The density of Sc3InN4 (C2/m) is calculated at several values of pressure with PBE in SIESTA, until it reaches 5.348 g/cm³ to within 0.008 g/cm³. The settings open to calculation are limited to 0, 1.5, 3, 4.5 and 6 GPa.

At 6 GPa, the first calculation gives 5.467 g/cm³. At this stage the result is too high. It is known that pressure raises the density, so the search moved to 4.5 GPa, which gave 5.427 g/cm³. A straight line through the last two runs reaches the target at about 1.5 GPa. The nearest available setting is 1.5 GPa, which gives 5.345 g/cm³. That is close enough to the target of 5.348 g/cm³, and the search stops after three runs.